A crystal with an elastic constant C11 of 286.13 GPa, to within 20.00 GPa, is to be found among 13 crystals of space group I4/mmm. Each candidate is calculated in turn with PET-MAD-S 1.6 in UPET. For each candidate, the volume per atom had already been calculated. These values are collected in the table below.

```
candidate  volume per atom (Å³)
Pd3Mo                      14.8
TiAl4Cu                    18.4
Ti6Ta                      17.4
Bi2TeO2                    20.3
ZrHf4N5                    11.7
Hf3C2N                     12.2
Mg4PbS5                    19.9
Li4AgBr5                   21.6
LaYSi                      27.8
HfTa2NbC4                  11.4
Li3AuI4                    27.5
Nb2Ru                      16.6
CaCu2                      17.9
```

Among crystals of space group I4/mmm, a larger volume per atom has mostly been found together with a lower elastic constant C11 in earlier results, and the selection was guided accordingly.

Bi2TeO2 is calculated first. An elastic constant C11 of 146.52 GPa is obtained.

Since the value is too low, a candidate with a smaller volume per atom is chosen. Nb2Ru (16.6 Å³) gives 280.09 GPa.

The target of 286.13 GPa is matched within the tolerance by this crystal, and the search was closed after two runs.